Which share of Y replaced by Lu gives YCd (CsCl type) a lattice parameter c of 6.37 Å, within 0.01 Å? We find out by calculation with r2SCAN in VASP. Only the settings 0, 33.3, 66.7 and 100 % are open to us.

We begin at 100 %. The result is 6.32 Å.

The search starts at the edge of the range of settings. That first value is already too low. So every remaining candidate lies on one side. Next comes 66.7 %. The result is 6.37 Å. This meets the target within the tolerance. The search took two runs.